The question is at what share of Ge replaced by Pb the density of GeTe (R3m) reaches 8.313 g/cm³, to within 0.100 g/cm³. It is answered by calculations with PBEsol in GPAW. The set-up allows 0, 50, 75 and 100 % only, so any answer has to come from one of these.

First run at 0 %: 6.379 g/cm³.

As the opening run used the end-most setting and the result was too low, the search can only go one way from here. 75 % gave 7.758 g/cm³.

The change was in the right direction but too small, so 100 %, further along, is tried next. It gives 8.374 g/cm³.

That is within the tolerance of the target, so the search stops here after three runs.

Between the runs, an interpolation puts the exact value of 8.313 g/cm³ at about 97.5 %.